The question here is which shear strain between [100] and [001] gives Bi2TeO2 (I4/mmm) a mean nearest-neighbour distance of 2.5640 Å, within 0.0020 Å. It is answered by a series of r2SCAN calculations in VASP. Calculations are available only at the settings 0, +1.5, +3 and +4.5 %.

The first run, at +4.5 %, gives 2.5210 Å. The result of the first run, made at an end of the range, is too low. Only settings on one side are left, and +1.5 % comes next, giving 2.5494 Å. A linear estimate from the last two results places the target near 0.0 %. The closest setting that can be used is 0 %, and it yields 2.5639 Å. The result falls within the tolerance, which ends the search after three runs.

The complete sequence of runs is shown in the table that follows, from first to last.

```
strain (%)  mean nearest-neighbour distance (Å)
4.5                                      2.5210
1.5                                      2.5494
0                                        2.5639
```